An elastic constant C11 of 185.9 GPa, within 9.0 GPa, is sought among 10 crystals that contain silicon. The elastic constant C11 of each candidate is obtained separately from a PBE+D3(BJ) calculation in the unnamed plane-wave code.

The table below lists the volume per atom for each candidate, taken from earlier calculations.

```
candidate	structure	volume per atom (Å³)
ZnSiN2	R3m	10.5
MgSiN2	R3m	10.8
SiGeS4	P-4m2	21.3
SiPbS4	P-4m2	23.4
Si3As4	P-43m	21.1
TiSiS4	P-4m2	21.5
ScInSiS	P3m1	23.9
SiSnS4	P-4m2	22.9
SiSeS	P3m1	19.3
Mg2SiSnO6	R3	10.1
```

Among crystals that contain silicon, a larger volume per atom has generally gone together with a lower elastic constant C11 in earlier results, which helps to decide which candidate to try.

Starting with TiSiS4, the calculation gives 121.9 GPa. As the result is too low, the search moves to a smaller volume per atom and takes SiSeS (19.3 Å³), which comes out at 182.6 GPa. The value is close enough to the target of 185.9 GPa, so the search ends with this crystal.